Crystals of space group Imm2 that contain gallium: picking a crystal by its formation energy

Which of 12 crystals of space group Imm2 that contain gallium has a formation energy of -0.36 eV/atom, within 0.01 eV/atom? You calculate the formation energy for one candidate at a time with PBEsol in GPAW.

Previous calculations supply the volume per atom of all candidates, listed below.

| candidate | volume per atom (Å³) |
|---|---|
| SrAl2Ga2 | 21.3 |
| AlGa2Sb3 | 28.7 |
| Ga3SbAs2 | 24.8 |
| La2Al2GaAs | 23.2 |
| CaAl2Ga2 | 20.3 |
| Ga3In2As5 | 25.0 |
| Al2GaSb2As | 26.9 |
| Al2GaSbAs2 | 24.8 |
| AlGa2Sb2As | 26.7 |
| BaAl2Ga2 | 22.5 |
| AlGa4As5 | 23.0 |
| AlGaInAs3 | 24.6 |

Earlier results for crystals of space group Imm2 that contain gallium show that a larger volume per atom mostly goes with a higher formation energy. We use this to choose the next candidate. AlGa2Sb3 comes first, with a formation energy of -0.13 eV/atom. The value is too high. Next is Ga3SbAs2, whose volume per atom of 24.8 Å³ is smaller, and the result is -0.23 eV/atom. To bring the value down, you take BaAl2Ga2, with a smaller volume per atom (22.5 Å³), and obtain -0.36 eV/atom. The value is close enough to -0.36 eV/atom, so this crystal is the answer.